Here there are 15 crystals that contain indium, and the goal is the one whose band gap comes to 2.311 eV, within 0.070 eV. Each candidate is calculated separately with PBEsol, using Elk 10.4.9. Before any of this, the structures had been relaxed with a different method, LDA. The table below gives the mean atomic mass, which we already have for each candidate.

| candidate | structure | mean atomic mass (u) |
|---|---|---|
| InAlN2 | Cm | 42.5 |
| ScInN2 | R-3m | 46.9 |
| GaInSb2 | P3m1 | 107.0 |
| Al2InSb3 | I-4m2 | 89.0 |
| Ga3InSb4 | P-43m | 101.4 |
| ScGa2InO6 | P-3m1 | 39.5 |
| TiInN2 | P4/mmm | 47.7 |
| GaIn2As3 | I-4m2 | 87.4 |
| InN | rock salt | 64.4 |
| GaIn3Te4 | I422 | 115.6 |
| GaInSb2 | P-4m2 | 107.0 |
| ScInN2 | C2/m | 46.9 |
| In3AsP2 | P3m1 | 80.2 |
| In2PN | P-4m2 | 68.7 |
| YScInN3 | P3m1 | 48.5 |

Among earlier results for crystals that contain indium, those with a higher mean atomic mass mostly have a smaller band gap, so that is what guides the choice here. We start with Ga3InSb4, and its band gap comes out as 0.000 eV. We're below the target, so we pick ScGa2InO6, whose mean atomic mass of 39.5 u is lower. That gives 2.295 eV. So this is the crystal we were looking for.